At which strain along [100] under uniaxial stress does the mean nearest-neighbour distance of LaPd2Ge2 (I4/mmm) come to 2.6619 Å, within 0.0006 Å? I used PBEsol calculations in GPAW 26.7.0 to find out. I can only run the calculation at the following settings: 0, +1, +2 and +3 %.

At 0 %, the first run gives 2.6688 Å.
My first run used a setting at one end of the range, and its value came out too high. That leaves only the settings on one side, so I ran +2 % next. It gives 2.6622 Å.
With this result the search is finished, after two runs in total.